Here is how I found the pressure at which Al2GaSb2As (Imm2) has a lattice parameter a of 4.21 Å, to within 0.01 Å. All runs were done with PBEsol in VASP. Runs are possible only at 0, 1.5, 3, 4.5 and 6 GPa, so that is the set of settings to choose from.

At 6 GPa, the first calculation came out at 4.12 Å. Since the value was too low and pressure usually shortens the lattice parameters, the sensible next step was 3 GPa. It gave 4.18 Å. A straight line through the last two runs reaches the target at about 1.5 GPa, and the nearest setting available is 1.5 GPa, which gave 4.21 Å. Since this lies within the tolerance, the search was complete after three runs.